In this example we search among 14 crystals that contain carbon. The goal is an energy of the first bright exciton of 4.19 eV, within 0.08 eV. We run HSE06+BSE calculations in VASP, one candidate after another. Keep in mind how the structures were prepared. They were relaxed earlier with HSE06+D3. The mean atomic mass does not need to be calculated. The table below gives it for every candidate.

| candidate | structure | mean atomic mass (u) |
|---|---|---|
| SnH9C3Cl | P2_1/m | 14.2 |
| TeH4CN2 | Pnma | 21.5 |
| SeC | Pnma | 45.5 |
| PbH9C3Cl | P2_1/m | 20.6 |
| AgCN | P6mm | 44.6 |
| GeH9C3Cl | P2_1/m | 10.9 |
| H4SeCN2 | P-42_1m | 15.4 |
| H4SeCN2 | P2_12_12 | 15.4 |
| H4SeCN2 | Pnma | 15.4 |
| CuCN | P6mm | 29.9 |
| CdH6C2 | P2_1/c | 15.8 |
| CS14 | R-3m | 30.7 |
| RuC3Br2O3 | C2/m | 38.3 |
| AgC2N3 | Cmcm | 29.0 |

Here is a useful pattern from earlier results. Among crystals that contain carbon, the energy of the first bright exciton is mostly lower when the mean atomic mass is higher. This guides the search.

First we calculate PbH9C3Cl. The result is 4.09 eV.

The value lies below the target. The next candidate should have a lower mean atomic mass. CdH6C2 has 15.8 u, and it gives 4.14 eV.

Here we have found the crystal we were looking for. No more candidates need checking.